How the strain along [001] under uniaxial stress can be chosen to give WMo5 (P4/mmm) a set volume per atom

Our aim is to find the strain along [001] under uniaxial stress at which WMo5 (P4/mmm) has a volume per atom of 15.67 Å³, within 0.01 Å³. To this end we carry out a series of MACE-MPA-0 calculations in MACE 0.3.16. The calculations, however, can be carried out only at -2.4, -1.6, -0.8 and 0 %, so any answer has to come from among these settings.

The first run, at 0 %, gives 15.72 Å³. To correct a value that is too high, we use the fact that stretching a crystal usually gives it more volume. It points to −1.6 % as the next setting, for which we find 15.61 Å³.

A straight line through the last two runs reaches the target at about −0.73 %. The nearest available setting is −0.8 %, which gives 15.67 Å³. That falls within the tolerance, so no further runs are needed, and the search is complete after three runs.

For reference, the runs discussed above are gathered in the following table in the order in which they were made.

```
strain (%)  volume per atom (Å³)
0                          15.72
−1.6                       15.61
−0.8                       15.67
```